This search covers 15 crystals of three elements. The goal is a volume per atom of 14.6 Å³ within 0.6 Å³, and candidates are calculated one after another using PBE+U in VASP 6.6.1. The mean atomic mass is already known for every candidate and is listed below.

| candidate | structure | mean atomic mass (u) |
|---|---|---|
| EuAu5Si3 | Cmcm | 135.67 |
| Rb2Cr4O9 | P4_2/m | 34.86 |
| Hf3GeO8 | Pm-3m | 61.34 |
| Mn2AlO5 | Cmcm | 27.11 |
| Cs4Cr2O5 | C2/c | 65.06 |
| Rb2Co4O7 | C2/m | 39.90 |
| Gd2Zn6Si3 | P-62m | 71.91 |
| Eu3Ga2As4 | C2/c | 99.45 |
| Gd6GaNi2 | Immm | 125.62 |
| Eu3TlAs3 | Pnma | 126.43 |
| Gd2Ga2Co15 | R-3m | 70.42 |
| V3CdO7 | R-3 | 34.29 |
| GdBS3 | Pna2_1 | 52.85 |
| V3Mn9O16 | C2 | 32.26 |
| Rb4Cr5O12 | P1 | 37.80 |

For crystals of three elements, previous results indicate that the volume per atom mostly rises with the mean atomic mass: a higher mean atomic mass tends to mean a larger volume per atom. The choice of candidate follows this trend.

First up is Rb2Cr4O9, with a calculated volume per atom of 16.7 Å³. That is above the target, so the next candidate should have a lower mean atomic mass: Mn2AlO5, whose mean atomic mass is 27.11 u. It gives 10.9 Å³. The last two results, joined by a straight line, indicate a mean atomic mass of about 32.05 u. The next candidate is therefore V3Mn9O16, whose mean atomic mass of 32.26 u is closest, and the calculation gives 11.9 Å³. The result falls short, so we pick V3CdO7, with a higher mean atomic mass of 34.29 u. Its result is 13.2 Å³. Where this leaves us: the wanted crystal should have a mean atomic mass no lower than 34.29 u and no higher than 34.86 u. No candidate left untried meets that condition, so the search is closed after four runs. The best result was 13.2 Å³, obtained for V3CdO7.